# Finding a crystal with a given formation energy among crystals that contain aluminium

Here is our question. Which of 11 crystals that contain aluminium has a formation energy of -0.6342 eV/atom, within 0.0900 eV/atom? We calculate the formation energy for one candidate at a time, using MACE-MPA-0 in MACE 0.3.16.

Before we start, let us look at what is known. Earlier calculations provide the volume per atom of each candidate. The table lists them.

| candidate | structure | volume per atom (Å³) |
|---|---|---|
| ScAl2GaO6 | Pmma | 9.65 |
| AlCoCu2 | P4mm | 11.93 |
| LiAl4Cu3O8 | C2 | 11.76 |
| AlInO3 | Imma | 10.29 |
| Al2Ga2SbAs3 | Pm | 24.85 |
| TiTa2Al9 | Fmmm | 15.36 |
| AlIn2N3 | Cm | 14.10 |
| Hf2Al3Pd | R-3m | 17.20 |
| AlB2P3 | P3m1 | 14.31 |
| AlCuO2 | P6_3/mmc | 10.32 |
| BaCaAl4Si2Pb2 | P3m1 | 25.97 |

Here is a useful pattern from earlier results. Among crystals that contain aluminium, the formation energy is mostly higher when the volume per atom is larger. This guides the search.

The search starts at AlCuO2. There the formation energy is -2.2057 eV/atom. This result is too low. So we pick a crystal with a larger volume per atom. We choose Hf2Al3Pd, whose volume per atom is 17.20 Å³. It gives -0.6393 eV/atom. That is a match. The crystal meets the target of -0.6342 eV/atom, and the search ends after two runs.